This section asks which pressure gives Si11Sn (C222) a lattice parameter b of 6.8111 Å, within 0.0090 Å. Each run is a PBEsol calculation in VASP. Runs are only possible at the following settings: 0, 3, 6 and 12 GPa.

A first calculation at 12 GPa yields 6.6819 Å. It is well established that pressure usually shortens the lattice parameters. With the current value too low, the sensible next choice is 3 GPa, and it yields 6.8132 Å.

The result falls within the tolerance, which completes the search in two runs. An interpolation between the runs places the exact value of 6.8111 Å at roughly 3.14 GPa.